The aim is to find the biaxial strain in the (110) plane at which the static permittivity of YBi2ClO4 (P4/mmm) reaches 27.6, within 0.3. Calculations with PBEsol in VASP are used to answer this. Only the settings 0, +0.75, +1.5 and +2.25 % were available for the runs.

A first calculation at 0 % returns 24.5.

The opening run sat at one end of the available settings, and the value it produced was too low. The remaining candidates all lie on one side, so +1.5 % comes next. Its result is 27.8.

Since this falls within the tolerance, the search is finished.